**Determination of the strain along [100] under uniaxial stress that yields a target volume per atom in HfTeSe (P2/m)**

We determine the strain along [100] under uniaxial stress at which the volume per atom of HfTeSe (P2/m) reaches 27.27 Å³ to within 0.05 Å³, using MACE-MPA-0+D3(BJ) calculations performed with MACE 0.3.16. Runs could be performed exclusively at -2.4, -1.2, 0, +1.2 and +2.4 %, and no intermediate settings were considered.

At 0 %, the first result is 26.97 Å³.

The value obtained so far is too low. Since stretching a crystal usually gives it more volume, the next run used +2.4 %, which gave 27.51 Å³.

A straight line through the last two runs reaches the target at approximately +1.3 %. The nearest available setting, +1.2 %, gives 27.24 Å³.

This falls within the tolerance, and the search is accordingly concluded.